The question was at which strain along [0001] under uniaxial stress the uniaxial stress of TaMo2N3 (P-6m2) reached 13.26 GPa, within 1.00 GPa. It was answered with PET-OMat-S calculations in UPET. Runs were available for -2, -1, +1 and +2 %, and only for these.

The first run, at -1 %, gave -5.70 GPa.

+2 % was run next and gave 12.61 GPa. It lay on the side indicated by physics, since more stretching needs more tensile stress and the value so far had been too low. The search ended here, since the result was within the tolerance.